Calculations with SevenNet-l3i5 (SevenNet 0.13.0) were run on one candidate after the other to find which of 10 crystals that contain tin has a formation energy of -0.8720 eV/atom, with a tolerance of 0.1000 eV/atom. From earlier calculations, the mean nearest-neighbour distance is already known for every candidate. These values are collected below.

```
candidate       structure  mean nearest-neighbour distance (Å)
Ta2Nb4HgSn             Pm                                2.719
Ca2TiSnO6            Amm2                                2.014
Cu4AgAu3Sn4          Amm2                                2.711
ZrSnS4                 Pc                                2.590
AuSn2Sb2             C222                                2.901
Co3Cu3Sn2            R-3m                                2.547
Ca2ZrSnO6          P4/mmm                                2.215
Mg2SnO4              Pbam                                2.057
ThPdSn       half-Heusler                                2.947
CdAu10Sn               C2                                2.896
```

For crystals that contain tin, earlier results indicate that the formation energy is mostly higher where the mean nearest-neighbour distance is larger. This relation was used to choose candidates. For CdAu10Sn, the first candidate, the result is -0.0674 eV/atom. Too high. A crystal with a smaller mean nearest-neighbour distance is chosen, ZrSnS4 (2.590 Å), and gives -0.7904 eV/atom. Hence this crystal is the one being looked for, and no further candidates need to be examined.